## A search through crystals with the wurtzite structure for a wanted band gap

To find the crystal among 14 crystals with the wurtzite structure whose band gap is 1.43 eV, within 0.10 eV, the candidates were calculated one by one with VASP at the LAK level. The crystal structures used here had already been relaxed with PBEsol before these calculations were carried out. The mean atomic mass of every candidate is already known and is listed in the table below.

| candidate | mean atomic mass (u) |
|---|---|
| MgO | 20.15 |
| AlSb | 74.37 |
| TaP | 105.96 |
| SiGe | 50.36 |
| ZnTe | 96.49 |
| CdS | 72.23 |
| SiC | 20.05 |
| GaN | 41.87 |
| TaAs | 127.94 |
| InAs | 94.87 |
| WN | 98.92 |
| TaN | 97.48 |
| ZnSe | 72.18 |
| BeTe | 68.31 |

Among crystals with the wurtzite structure, previous results suggest that when the mean atomic mass is higher, the band gap is mostly smaller, so this relation was used to select candidates. The search begins with SiGe, for which the calculation gives 1.02 eV. This is too low, so the next candidate should have a lower mean atomic mass: MgO, with a mean atomic mass of 20.15 u, which gives 4.32 eV. A straight line through the last two results puts the target at a mean atomic mass of about 46.61 u. Of the remaining candidates, GaN comes closest with 41.87 u, and it gives 2.76 eV. After three runs, the search ends without a match. Judging from the results so far and the rule that guided the search, the crystal we are looking for should have a mean atomic mass between 41.87 u and 50.36 u, yet none of the candidates still untried falls in that range. The closest result came from SiGe, with 1.02 eV.